**Uniaxial stress of NaCl (rock salt) as a function of strain along [111] under uniaxial stress**

The aim is to set the strain along [111] under uniaxial stress so that NaCl (rock salt) reaches a uniaxial stress of 1.0 GPa, to within 0.1 GPa. Calculations with PBE+D3 in Quantum ESPRESSO are used for this. We can only run the calculations at -3, -1.5, +1.5 and +3 %.

We start at -3 %. The result is -0.9 GPa. So far the value is too low. Since more stretching needs more tensile stress, the search moves to +1.5 %. The result is 0.5 GPa. A straight line through the last two runs reaches the target at about +3.1 %. The nearest setting available is +3 %. It gives 1.0 GPa. That lies within the tolerance. The search is complete after three runs.